Using MACE-MPA-0 in MACE 0.3.16, we calculated the formation energy of one candidate at a time, looking among 10 crystals of space group I4/m for a value of −2.4458 eV/atom within 0.0900 eV/atom.

Earlier calculations had given the mean nearest-neighbour distance for every candidate. These values are collected in the following table.

\begin{tabular}{lr}
\hline
candidate & mean nearest-neighbour distance (Å) \\
\hline
Ba2ZrPbO6 & 2.270 \\
Sr2TiSnO6 & 2.115 \\
LaLu2AlO6 & 2.009 \\
Ca2TiPtO6 & 2.058 \\
SrTiO3 & 1.951 \\
Sr2TiPbO6 & 2.127 \\
Sr2PtSeO6 & 2.152 \\
Zr5Te4 & 2.955 \\
NiRu4Si10 & 2.384 \\
Ba2NbBiO6 & 2.222 \\
\hline
\end{tabular}

Earlier data on crystals of space group I4/m showed a larger mean nearest-neighbour distance mostly paired with a higher formation energy. The next candidate was chosen with this in mind.

The first candidate was NiRu4Si10, whose formation energy came out as −0.4048 eV/atom. Being too high, the result led to the choice of SrTiO3, a crystal with a smaller mean nearest-neighbour distance of 1.951 Å, which yielded −3.1571 eV/atom. Drawing a straight line through the last two results, we estimated that the target lay at a mean nearest-neighbour distance of about 2.063 Å. The closest remaining candidate was Ca2TiPtO6 (2.058 Å), which gave −2.4708 eV/atom. This crystal met the target within the tolerance, and the search ended after three runs.